Selecting a crystal with a target bulk modulus from crystals of space group R-3

We searched 8 crystals of space group R-3 for a crystal whose bulk modulus equals 144.8 GPa to within 3.0 GPa, calculating one candidate at a time with r2SCAN+rVV10 in the unnamed code. The mean nearest-neighbour distance of each candidate, known from earlier calculations, is listed below.

| candidate | mean nearest-neighbour distance (Å) |
|---|---|
| ScInO3 | 2.073 |
| La2MnCdO6 | 2.027 |
| Al2O3 | 1.843 |
| In2O3 | 2.114 |
| MnNiO3 | 1.889 |
| MgCoO3 | 1.883 |
| Si | 2.353 |
| MgGeO3 | 1.890 |

For crystals of space group R-3, previous results indicated that a larger mean nearest-neighbour distance was mostly accompanied by a lower bulk modulus. This trend was used to choose the next candidate.

1. The search began with MnNiO3, which gave 221.0 GPa.
2. The next candidate, In2O3, was chosen for its larger mean nearest-neighbour distance of 2.114 Å, because the previous value was too high. It gave 144.1 GPa.

This value agreed with the target of 144.8 GPa within the tolerance, and the crystal was taken as the one sought.